## Screening crystals of space group Imm2 that contain carbon for a chosen bulk modulus

Goal: among 14 crystals of space group Imm2 that contain carbon, find one whose bulk modulus is 147 GPa within 5 GPa. Calculations use SevenNet-0 in SevenNet 0.13.0, one crystal at a time. We already have the formation energy of every candidate from earlier calculations. The table shows them.

| candidate | formation energy (eV/atom) |
|---|---|
| Hf2SiC | -0.429 |
| Hf2Ti2NbC5 | -0.864 |
| ZrHf2CN2 | -1.544 |
| Hf2Ti2NbC2N3 | -1.390 |
| Ti2Mo2CN | -0.788 |
| Ti4TaCN4 | -1.510 |
| Nb2CN | -0.553 |
| Si7C3 | 0.159 |
| SiC | 0.079 |
| Ti4MoCN4 | -1.327 |
| Nb2CO | -0.939 |
| Hf2Ti2NbC3N2 | -1.237 |
| Hf2Ti2NbC4N | -1.054 |
| HfTi2CN2 | -1.540 |

For crystals of space group Imm2 that contain carbon, those with a higher formation energy mostly have a lower bulk modulus. We use this to choose the next candidate.

For ZrHf2CN2, the first candidate, the bulk modulus is 242 GPa.

Above target. Nb2CN has a higher formation energy, -0.553 eV/atom, and gives 278 GPa.

The result for Nb2CN moved away from the target, against the rule of thumb. So the formation energy is not all that counts. We continue. Since the result is too high, the next candidate has a higher formation energy: Si7C3, at 0.159 eV/atom, giving 135 GPa.

From the last two results, a straight line gives about 0.099 eV/atom for the formation energy. We take SiC (0.079 eV/atom) and get 148 GPa.

That is the crystal we were after. The search ends.